We searched for the biaxial strain in the (0001) plane that brought the in-plane stress of W2TeSe3 (P3m1) to -3.3 GPa, to within 0.7 GPa, using r2SCAN+rVV10 calculations in VASP. Only a fixed set of settings was available for the simulations: -3, -1.5, +1.5 and +3 %.

The first run, at +3 %, gave 5.9 GPa. With the current value too high, the search drew on a basic fact: more stretching needs more tensile stress. Following it, the next run was made at -1.5 % and gave -3.4 GPa. This matched -3.3 GPa closely enough, and the search was complete. An interpolation between the runs put the exact value of -3.3 GPa at about -1.45 %.